# Search among films that contain sulfur for a target ionisation energy

Among 8 films that contain sulfur, we looked for an ionisation energy of 4.7 eV to within 0.1 eV, calculating one candidate at a time with HSE06 in VASP. Before these calculations, all structures had already been relaxed with PBE. Values of band gap for all candidates were available from earlier calculations:

| candidate | crystal structure | film | band gap (eV) |
|---|---|---|---|
| Pb3SeS2(11-20) | P-3m1 | 4.3 Å | 2.4 |
| Pb5TeS4(010) | C2/m | 4.3 Å | 2.2 |
| Pb3TeSeS(11-20) | P3m1 | 8.9 Å | 1.8 |
| Si4SO7(010) | – | 9 Å, S at the surface | 2.2 |
| Cd3SeS2(11-20) | P3m1 | 6.4 Å | 2.6 |
| Pb6SeS5(100) | C2/m | 19.2 Å | 0.8 |
| Sn2SeS(11-20) | R-3m | 8.4 Å | 1.5 |
| Li4SeS(11-20) | R-3m | 10.4 Å | 4.1 |

Among films that contain sulfur, a larger band gap had mostly gone with a higher ionisation energy in earlier results, and we chose candidates accordingly. First calculated was Pb5TeS4(010), with an ionisation energy of 5.2 eV. Too high. The next candidate, Sn2SeS(11-20), had a smaller band gap of 1.5 eV and came out at 5.0 eV. This was too high, so a crystal with a smaller band gap came next: Pb6SeS5(100), whose band gap is 0.8 eV. It gave 4.7 eV. So this was the crystal in question, found after three runs.